On the strain along [001] under uniaxial stress required for a chosen minimum direct gap in LaAlO3 (cubic perovskite)

At which strain along [001] under uniaxial stress does the minimum direct gap of LaAlO3 (cubic perovskite) reach 3.536 eV, within 0.020 eV? Calculations with PBEsol+D4 in the unnamed code are used to find out. No setting other than -3, -2, -1 and 0 % is available for a run.

At -3 %, the starting point, the result is 3.228 eV. A value too low at the extreme setting leaves settings on one side only. Of these, -2 % comes next. Its result is 3.336 eV.

The last two runs, joined by a straight line, meet the target near -0.1 %. Of the available settings, 0 % is closest. It gives 3.539 eV. With the target at 3.536 eV, the result falls within the tolerance. The search therefore stops.